Here we ask which of 12 crystals of space group P-6m2 that contain molybdenum comes within 0.03 eV/atom of a formation energy of 0.33 eV/atom. Calculations with PBE in VASP are run for one candidate after another. Earlier calculations provide the mean nearest-neighbour distance of every candidate, as listed here.

```
candidate    mean nearest-neighbour distance (Å)
ZrMo2N3                                   2.1734
Co3Ru3WMo                                 2.5995
TaMo2C3                                   2.2053
TiCo6Mo                                   2.4686
NiMo5                                     2.6892
NbMo3N4                                   2.1890
TaNbCo12Mo2                               2.4889
WMo2C3                                    2.2014
TaV2MoP4                                  2.4267
Co4WMo3                                   2.6185
WMoB4                                     1.9412
MnMoN2                                    2.1265
```

We can use what earlier results tell us about crystals of space group P-6m2 that contain molybdenum. In these, the ones with a larger mean nearest-neighbour distance mostly also have a higher formation energy, and this steers the search.

1. Starting with NbMo3N4, we find a formation energy of -0.57 eV/atom.
2. The result is below the target. We therefore move to a larger mean nearest-neighbour distance and try NiMo5 (2.6892 Å), which gives 0.33 eV/atom.

So this crystal is the one we were searching for, and we can stop here.